### Finding the biaxial strain in the (0001) plane that gives WS2 (P6_3/mmc) a chosen volume per atom

Here we look for the biaxial strain in the (0001) plane at which the volume per atom of WS2 (P6_3/mmc) equals 17.101 Å³, within 0.080 Å³, based on LDA calculations in GPAW. Runs are available only at the following settings: -3, -1.5, 0, +1.5 and +3 %.

A first run at -3 % yields 16.289 Å³.

At this point the value is too low. We know that stretching a crystal usually gives it more volume. Following that, the next choice is 0 %, and the result is 17.093 Å³. This is close enough to 17.101 Å³, so no further runs are needed.